For La2Zr2O7 (Fd-3m), the strain along [001] under uniaxial stress giving a band gap of 3.679 eV, within 0.008 eV, was sought. The runs used LDA in CP2K 2026.2. Structural relaxation had been done beforehand with PBEsol. Runs were available for -2.4, -1.6, -0.8 and 0 %, and only for these.

The first run, at 0 %, gave 3.850 eV. Next came −1.6 %, which gave 3.745 eV. It was chosen because the first run, made at an extreme setting, had given a value that was too high, leaving settings on one side only. Taking a straight line through the previous two runs, the target lay at about −2.61 %. −2.4 % was the nearest setting available and gave 3.684 eV. This was within the tolerance, and the search ended after three runs.

Every run mentioned above appears in the table that follows, ordered as it was carried out.

<table>
<tr><th>strain (%)</th><th>band gap (eV)</th></tr>
<tr><td>0</td><td>3.850</td></tr>
<tr><td>−1.6</td><td>3.745</td></tr>
<tr><td>−2.4</td><td>3.684</td></tr>
</table>